Out of 15 crystals that contain rhodium, we want the one with a density of states near the Fermi level of 0.340 states/eV per atom, within 0.040 states/eV per atom. Candidates are calculated in turn with PBEsol, using the unnamed code. The mean atomic mass of each candidate is already known and listed here.

```
candidate   structure  mean atomic mass (u)
NbAlRhW          P4mm                 101.7
Al2CuRh       Heusler                  55.1
Pd3Rh5W          Imm2                 113.1
AgRh2Ru          P3m1                 103.7
Pd2Rh       CdI2 type                 105.2
Co2RhW         P4/mmm                 101.2
CaRh2P2        I4/mmm                  61.6
RhRu5             R32                 101.4
Cu6PtRh         P-6m2                  84.9
RhIrO4           Cmmm                  59.9
Al4Co2RhRu     I4/mmm                  53.7
AlRhRuW          P4mm                 103.7
Ti4NiRh5       P4/mmm                  76.5
Rh2WMo         P4/mmm                 121.4
Cu2AgRh        P4/mmm                  84.5
```

For crystals that contain rhodium, earlier results point to a pattern: when the mean atomic mass is higher, the density of states near the Fermi level is mostly higher as well. We choose candidates with that in mind. Starting with Rh2WMo, we get 0.477 states/eV per atom. Too high. We move to a lower mean atomic mass and take Pd3Rh5W, with 113.1 u, which gives 0.994 states/eV per atom. That run for Pd3Rh5W moved away from the target. Mean atomic mass does not settle it by itself, and we carry on. Since that is too high, we choose Ti4NiRh5, with a lower mean atomic mass of 76.5 u, and obtain 0.988 states/eV per atom. Too high, which points to a lower mean atomic mass. Al4Co2RhRu, at 53.7 u, gives 0.282 states/eV per atom. A linear estimate through the last two points suggests a mean atomic mass near 55.6 u. Al2CuRh, with 55.1 u, is the nearest candidate left, and it gives 0.350 states/eV per atom. This is the crystal we were after, found after five runs.